Finding the pressure that gives Ti3VO8 (P-4m2) the wanted density

At which pressure does the density of Ti3VO8 (P-4m2) come to 4.011 g/cm³, within 0.008 g/cm³? Calculations with PBE in Quantum ESPRESSO answer this. Runs are possible at 0, 2.5, 5 and 7.5 GPa and at no other setting.

A first run at 7.5 GPa gives 4.064 g/cm³. So far the result is too high. It is known that pressure raises the density, and this points to 5 GPa as the next setting. That run gives 4.008 g/cm³. This meets the tolerance, and no further runs are needed.